Here the question was which of 16 crystals that contain phosphorus reaches an effective electron mass of 0.41 mₑ, to within 0.02 mₑ. The candidates were done one after another with PBE in VASP. Earlier calculations give the band gap for every candidate, listed here:

```
candidate           band gap (eV)
Na2LiInP2 (P-4m2)            0.45
InPO3 (R32)                  1.09
Cd2P2O7 (C2/m)               2.87
Al2In3As4P (Imm2)            0.44
Al7GaAs4P4 (Pmm2)            1.28
Al4AsP3 (P-43m)              1.31
Al2In4As3P3 (P3m1)           0.41
AlGaInP3 (Imm2)              1.36
Ga5Sb2AsP2 (P1)              0.37
InP3O9 (Cc)                  4.37
AlIn5AsP5 (P1)               0.70
Al3P3N8 (R-3m)               0.56
AlGaSbP (Cm)                 0.48
NaPSeS (R3m)                 0.64
Na3PS4 (P-42_1c)             2.28
ScAl2BP4 (P3m1)              0.82
```

The choice is guided by earlier results for crystals that contain phosphorus: in those, a larger band gap mostly came with a larger effective electron mass. The first candidate is AlGaSbP, and its effective electron mass comes out at 0.12 mₑ. That is too low, so the next candidate should have a larger band gap: AlGaInP3, with a band gap of 1.36 eV. It gives 0.13 mₑ. Since the value falls short, the next candidate is Cd2P2O7, whose band gap of 2.87 eV is larger. The result is 0.40 mₑ. That is close enough to 0.41 mₑ, so the search stops with this crystal.